Finding the biaxial strain in the (001) plane that gives TiMo3C4 (C2/m) a chosen strain normal to the plane

For TiMo3C4 (C2/m), what biaxial strain in the (001) plane gives a strain normal to the plane of -0.26 % within 0.06 %? Calculations with PBEsol, done in Quantum ESPRESSO 7.5, will tell us. Keep in mind that the search is limited to the settings -1, -0.5, +0.5 and +1 %, because runs can only be carried out at these.

Our first calculation is at -1 %. The result is 0.62 %.

The result so far is too high. Since a crystal that is stretched in a plane usually gets thinner across it, the next setting should lie on the side that corrects this, so we ran -0.5 %, which gave 0.31 %.

Drawing a straight line through the last two results, we expect the target near +0.42 %. We take the closest setting we can, +0.5 %, and get -0.28 %.

This result meets the target within the tolerance, so we stopped the search at this point.